At which biaxial strain in the (010) plane does the mean nearest-neighbour distance of ZrTiSi2 (Pmn2_1) come to 2.513 Å, within 0.003 Å? We answer this with PET-OMat-S calculations in UPET. The available settings are -2, -1, 0, +1 and +2 %. No others can be used.

The first run is at +1 %. It gives 2.559 Å. The value so far is too high. We know that stretching a crystal usually moves its atoms apart. The next setting is therefore −1 %. It gives 2.528 Å. From the last two runs, a straight line gives about −2.0 %. We take −2 %, the nearest setting. It returns 2.514 Å. This is within the tolerance. The search ends.

All runs from the steps above are collected below in the order in which they were made.

```
strain (%)  mean nearest-neighbour distance (Å)
1                                         2.559
−1                                        2.528
−2                                        2.514
```